Among 9 crystals of two elements, we look for one with an electronic permittivity of 7.213, within 0.090, calculating each candidate separately with PBEsol in the unnamed code. The table lists the minimum direct gap of each candidate, taken from earlier calculations.

| candidate | minimum direct gap (eV) |
|---|---|
| AlN (rock salt) | 5.63 |
| HfO2 (Pca2_1) | 4.56 |
| Al2O3 (R-3c) | 6.03 |
| TiO2 (I4_1/amd) | 2.44 |
| SiC (P6_3mc) | 3.24 |
| HfO2 (P4_2/nmc) | 4.65 |
| La2S3 (P-3m1) | 2.11 |
| ZrO2 (P4_2/nmc) | 4.12 |
| La2Se3 (P-3m1) | 1.68 |

The choice here is guided by earlier results for crystals of two elements: a larger minimum direct gap mostly comes with a lower electronic permittivity.

1. First in line is AlN, with a calculated value of 5.170.
2. The result lies below the target. The next candidate therefore has a smaller minimum direct gap: SiC, at 3.24 eV, which gives 7.195.

This crystal is the one that was looked for, and the search ends here.